# Search over biaxial strain in the (0001) plane for a chosen mean nearest-neighbour distance in BN (P6_3/mmc)

The aim is to find the biaxial strain in the (0001) plane at which the mean nearest-neighbour distance of BN (P6_3/mmc) reaches 1.419 Å, to within 0.002 Å. The mean nearest-neighbour distance is calculated with optB88-vdW in VASP 6.6.1. Calculations are available only at the following settings: -3, -2, -1 and 0 %.

Starting at -1 %, the result is 1.434 Å. It is known that stretching a crystal usually moves its atoms apart. With the current value too high, the next run therefore uses -3 % and returns 1.405 Å.

On a straight line through the two latest runs, the target falls at about -2.0 %. At -2 %, the nearest setting, the value is 1.420 Å. As this falls within the tolerance, the search is complete.